**Finding the biaxial strain in the (110) plane that gives Hf2SiSnO8 (I-4m2) a target band gap**

I searched for the biaxial strain in the (110) plane at which the band gap of Hf2SiSnO8 (I-4m2) comes to 4.192 eV, with a tolerance of 0.020 eV, running r2SCAN in VASP. My runs are limited to -4.5, -3, -1.5 and 0 %, with nothing in between.

First I tried −1.5 %. That gives 4.325 eV. That is too high, and one run doesn't tell me which way to go, so I made a second run at 0 %. It gives 4.179 eV. That meets the target within the tolerance, after two runs.